At which share of Ta replaced by Ti does Ta3Si4Ge2 (C222) have a density of 9.430 g/cm³? We accept a deviation of 0.200 g/cm³. The calculations use optB88-vdW in SIESTA. Pick the setting from this list: 0, 33.3, 66.7 and 100 %. Other values cannot be run.

We start at 33.3 %. The result is 8.001 g/cm³.

Too low. With only one run, the direction is unknown. So we try 0 % next and get 9.499 g/cm³.

This is close enough to 9.430 g/cm³. We stop after two runs.

By interpolation between the runs, the value 9.430 g/cm³ lies at about 1.5 %.